Density of NaLaMn2O6 (P4/mmm) as a function of strain along [110] under uniaxial stress

Calculations with PBEsol in VASP are used to find the strain along [110] under uniaxial stress that brings the density of NaLaMn2O6 (P4/mmm) to 5.713 g/cm³ within 0.004 g/cm³. Calculations are available only at the following settings: -1.6, -0.8, 0, +0.8 and +1.6 %.

A first calculation at 0 % yields 5.732 g/cm³. With the result too high, the next setting is chosen on the side indicated by physics: stretching a crystal usually lowers its density. The run at +0.8 % returns 5.711 g/cm³. This meets the tolerance, and the search is complete after two runs. For reference, interpolation between the runs gives about +0.724 % as the setting for exactly 5.713 g/cm³.